Calculations with PET-MAD-S 1.6 in UPET were used to find the biaxial strain in the (0001) plane at which the volume per atom of Si7Sn (P3m1) is 22.181 Å³, within 0.070 Å³. There are no runs outside -2, -1, 0, +1 and +2 %, so intermediate settings cannot be checked.

I began at 0 % and got 21.817 Å³.

Current result: too low. Stretching a crystal usually gives it more volume, so the correction points one way, and +2 % is the next run. It gives 22.544 Å³.

From a linear estimate the target lies at about +1.0 %, so next is +1 %, the closest available. It gives 22.181 Å³.

That is within the tolerance of the target, so the search stops here after three runs.